# Setting the mean nearest-neighbour distance of PrYAl4 (F-43m) by varying the biaxial strain in the (001) plane

For PrYAl4 (F-43m), the mean nearest-neighbour distance depends on the biaxial strain in the (001) plane. The aim is a mean nearest-neighbour distance of 2.920 Å, within 0.003 Å. We calculate it with MACE-MPA-0 in MACE. Calculations are available only at the following settings: -2, -1, 0, +1 and +2 %.

The first run, at 0 %, gives 2.980 Å. The current value is too high. We recall that stretching a crystal usually moves its atoms apart. This points to -1 % as the next setting, and the calculation gives 2.949 Å. A straight line through the last two runs reaches the target at about -1.9 %. The nearest available setting is -2 %. It gives 2.919 Å. This lies within the tolerance of the target, so the search ends.

The runs described so far are gathered in the table below, in their original order.

| strain (%) | mean nearest-neighbour distance (Å) |
|---|---|
| 0 | 2.980 |
| -1 | 2.949 |
| -2 | 2.919 |